## Search over pressure for a target mean nearest-neighbour distance of ZrHfSe2O2 (Pmm2)

At which pressure does the mean nearest-neighbour distance of ZrHfSe2O2 (Pmm2) come to 2.2245 Å, within 0.0020 Å? Runs with MACE-MPA-0 in MACE were made to find out. No runs were possible between or beyond the listed settings, which were 0, 2, 4, 6 and 8 GPa.

The run at 0 GPa came first and gave 2.2517 Å. Because pressure usually brings the atoms closer together and the value so far was too high, the setting 2 GPa was tried next. It gave 2.2373 Å. A linear estimate from the last two runs put the target at about 3.8 GPa. The run was made at 4 GPa, the nearest available, and gave 2.2255 Å. The value lay within the tolerance, which ended the search.